Here we search for the biaxial strain in the (001) plane that gives Zn2Fe3Co3C2 (P4mm) a mean nearest-neighbour distance of 2.0058 Å, within 0.0020 Å. Each run is a calculation with PBEsol in VASP. For this question, the runs are limited to -2, -1, 0, +1 and +2 %. Other settings cannot be computed here.

We start at +2 % and get 2.0105 Å.

The value so far is too high. Since stretching a crystal usually moves its atoms apart, the next run uses +1 %, and it gives 2.0055 Å. That is close enough to the target of 2.0058 Å, so the search stops here after two runs.